A search for a wanted formation energy among crystals of space group Immm

The task is to find, among 15 crystals of space group Immm, a crystal with a formation energy of -0.69 eV/atom. The tolerance is 0.09 eV/atom. The calculations use PBEsol in SIESTA 5.4.2, one candidate at a time.

The mean nearest-neighbour distance of every candidate is known from earlier calculations. It is shown below.

```
candidate,mean nearest-neighbour distance (Å)
NiPt2Si6,2.382
CuPb2O3,2.154
Sc3In2N5,2.245
TaNb2P3,2.487
K2PtS2,2.709
Ge3Se2S,2.741
InCd3,2.947
Na4AgBr2Cl3,2.797
FePb2O3,2.138
MgPb2TeSe2,2.945
Zn3Se2S,2.545
BiSbTe3,3.106
ReW3,2.706
ZrTi4N5,2.114
Sr2CuO3,2.129
```

Earlier results for crystals of space group Immm help here. In them, mean nearest-neighbour distance and formation energy mostly increase together. The choice of candidate follows from this. First, Na4AgBr2Cl3 is calculated. Its formation energy is -1.58 eV/atom. Since the result is too low, the next candidate has a larger mean nearest-neighbour distance. It is InCd3, whose mean nearest-neighbour distance is 2.947 Å. The calculation gives 0.05 eV/atom. A straight line through the last two results puts the target at a mean nearest-neighbour distance of about 2.879 Å. Among the remaining candidates, MgPb2TeSe2 comes nearest, at 2.945 Å. It gives -0.70 eV/atom. This crystal meets the target within the tolerance. No further candidates are needed.